We have 11 crystals of four elements and want the one whose formation energy is −2.802 eV/atom, give or take 0.100 eV/atom. Each candidate is calculated separately with r2SCAN in the unnamed code. Previous calculations have already provided the volume per atom of all candidates, as shown here:

| candidate | structure | volume per atom (Å³) |
|---|---|---|
| BaSc2ZrO6 | R32 | 13.211 |
| ScAlGa2O6 | P-6m2 | 10.551 |
| TaV2MoSi4 | Pmm2 | 14.104 |
| Ca2AuBrO2 | R-3m | 19.830 |
| CuPtTeS | I-4m2 | 18.269 |
| Mg4SiGeO8 | F-43m | 9.694 |
| SrSc2TiO6 | R32 | 12.598 |
| Cs2GePbCl6 | Fm-3m | 32.737 |
| Cd2PbSe2S | P-3m1 | 24.014 |
| Ba2ZrTiO6 | Fm-3m | 13.736 |
| CaHfAl2O6 | R32 | 9.776 |

For crystals of four elements, previous results suggest that the volume per atom and the formation energy tend to rise together. So a candidate with a larger volume per atom is likely to have a higher formation energy as well.

The first candidate is ScAlGa2O6, and its formation energy comes out at −2.621 eV/atom. Too high. A smaller volume per atom should help, so Mg4SiGeO8 is next, with a volume per atom of 9.694 Å³, and it gives −2.791 eV/atom. So this crystal is the one, found after two runs.